**Locating a specified volume per atom among crystals that contain molybdenum**

Candidates: 13 crystals that contain molybdenum. The volume per atom of each is calculated in turn with PBEsol in VASP until one reaches 20.949 Å³ within 0.400 Å³.

The table below gives the mean atomic mass of every candidate, which is known beforehand.

| candidate | structure | mean atomic mass (u) |
|---|---|---|
| MoSb | NiAs type | 109 |
| VMo3 | Immm | 85 |
| W2MoSe9 | P-3m1 | 98 |
| CrW2MoO12 | P4 | 44 |
| NbMo3Si3Ge | Pm | 67 |
| WMoO6 | P4/nmm | 47 |
| Zr3MoN4 | Cmmm | 53 |
| LiMoC2 | R-3m | 32 |
| ZrTi2MoN4 | R3m | 42 |
| ZrWMo4N6 | P3m1 | 62 |
| AgMo7 | Im-3m | 97 |
| W3Mo | P2_1/m | 162 |
| Ti3MoSi8 | C222 | 39 |

Among crystals that contain molybdenum, mean atomic mass and volume per atom mostly rise together in earlier results: a higher mean atomic mass goes with a larger volume per atom. The search uses this. The first candidate is NbMo3Si3Ge, with a volume per atom of 15.095 Å³. To raise the value, a crystal with a higher mean atomic mass is taken: MoSb, at 109 u. Its result is 20.876 Å³. This crystal meets the target of 20.949 Å³ within tolerance. The search ends after two runs.